Search for the biaxial strain in the (110) plane that brings the minimum direct gap of BaZrO3 (cubic perovskite) to 3.13 eV, within 0.01 eV, using PBEsol calculations in Elk. Structures were relaxed beforehand with PBE. We are restricted to 0, +0.8, +1.6 and +2.4 %. Any other setting cannot be run.

Starting at 0 % gives 3.32 eV. An end setting was used first and its value is too high. Only one side is left to search, and +0.8 % comes next, with 3.22 eV. From a linear estimate the target lies at about +1.52 %. The run at +1.6 %, as near as is available, gives 3.13 eV. That meets the target of 3.13 eV within tolerance. No further runs needed.